**Selecting films that contain zinc by ionisation energy**

Which of 9 films that contain zinc has an ionisation energy of 5.677 eV, within 0.040 eV? Candidates are calculated one after another with PBE+D3(BJ) in Quantum ESPRESSO 7.5. The geometries used here come from an earlier relaxation with PBE.

Known values of the band gap from earlier calculations are collected for all candidates here.

```
candidate       crystal structure                   film  band gap (eV)
ZnSnN2(11-20)                 R3m                  6.8 Å          0.271
MgZnO2(11-20)                P3m1                  4.9 Å          2.214
ZnCd2S3(100)                I-4m2                  8.1 Å          1.775
ZnSe(10-10)              wurtzite                 14.0 Å          1.538
Zn2TeSe(11-20)               P3m1                  4.2 Å          2.651
ZnGeN2(100)                Pna2_1                 13.8 Å          1.008
ZnCdHgTe3(010)               Imm2                 11.4 Å          0.893
ZnSnO3(100)                  C2/m                 19.0 Å          0.568
MgZn4S5(11-20)                  –  8 Å, S at the surface          2.650
```

Among films that contain zinc, a larger band gap has mostly gone with a higher ionisation energy in earlier results, and the search uses this to choose.

For ZnCd2S3(100), the first candidate, the calculation gives 5.979 eV.

Too high a value calls for a smaller band gap. The candidate ZnGeN2(100), with 1.008 eV, is calculated next and gives 5.455 eV.

Linear estimate: a band gap near 1.333 eV. The closest remaining candidate is ZnSe(10-10), at 1.538 eV, with a result of 5.676 eV.

With this result, the crystal sought has been found, and the search stops after three runs.